### A target band gap among crystals that contain beryllium

Target: a band gap of 3.61 eV, within 0.20 eV, among 10 crystals that contain beryllium. Candidates are computed in turn with HSE06 in VASP. Before these calculations, the crystal structures had been relaxed with r2SCAN. The mean atomic mass of each candidate is already known:

```
candidate   structure  mean atomic mass (u)
BeAg2SnS4       I-42m                  59.0
La2BeSb2S       P-6m2                  93.7
BeF2           P6_222                  15.7
BeGeN2          I-42d                  27.4
Zn2BeS3           R3m                  39.3
BeCu2SnSe4       Ama2                  71.3
ZnBeTe2          P3m1                  82.4
Zn2BeSeS2       I-4m2                  47.1
ZnBeSi2As4      I-42m                  53.8
BeSiN2          I-42d                  16.3
```

Among crystals that contain beryllium, those whose mean atomic mass is higher have mostly shown a smaller band gap in earlier results. The search uses this as a guide.

The first candidate, BeAg2SnS4, gives 1.49 eV. To go up, the next choice is Zn2BeS3, whose mean atomic mass of 39.3 u is lower. It gives 4.10 eV. Linear estimate: a mean atomic mass of about 43.0 u. Nearest remaining candidate Zn2BeSeS2 (47.1 u), result 3.56 eV. This is the crystal that was wanted, and the search ends.